## How share of Zn replaced by Cd controls the band gap of Zn4TeSe2S (P-42m)

Goal of this search: a band gap of 1.104 eV for Zn4TeSe2S (P-42m), with a tolerance of 0.020 eV. The setting varied is share of Zn replaced by Cd. Calculations use r2SCAN in GPAW 26.7.0. We may pick from 0, 25, 50, 75 and 100 %. No other setting can be run.

At 0 %, the first run gives 1.587 eV.

Because the first run sat at the end of the range and came out too high, only one side can be searched. 50 % is tried next. It yields 1.092 eV.

It meets the tolerance. In total the search took two runs.